### Selecting, from films with (001) faces, a crystal of given electron affinity

Among 11 films with (001) faces, one with an electron affinity of 4.40 eV within 0.10 eV is sought. Candidates are calculated one after the other with PBE using GPAW 26.7.0. For each candidate, the band gap has been determined in previous calculations, as summarised in the table below.

```
candidate	crystal structure	film	band gap (eV)
NaVO3(001)	C2/c	8.4 Å	2.92
SiGeSn2(001)	C2/m	7.5 Å, H-capped	0.75
GeSnO4(001)	P2_1/c	5.0 Å	0.93
Si3Ge(001)	C2/m	13.4 Å, H-capped	1.00
WPbO4(001)	I4_1/a	12.3 Å	3.29
Ag2SO4(001)	Fddd	9.2 Å	1.48
BaSe(001)	rock salt	13.3 Å	1.94
TiO2(001)	Pbcn	7.4 Å	2.15
NaMnF4(001)	P2_1/c	8.4 Å	1.62
Na2SO4(001)	Fddd	12.5 Å	4.72
BiSeCl(001)	Pnma	11.7 Å	1.66
```

Among films with (001) faces, a larger band gap has generally been found to accompany a smaller electron affinity in earlier results. The selection of candidates is guided accordingly.

The first candidate is NaMnF4(001), with an electron affinity of 4.97 eV. To lower the result, a candidate with a larger band gap is selected, namely TiO2(001) (2.15 eV). It yields 4.48 eV. As this value is within the tolerance of the target, the search is concluded, and this crystal is the one sought.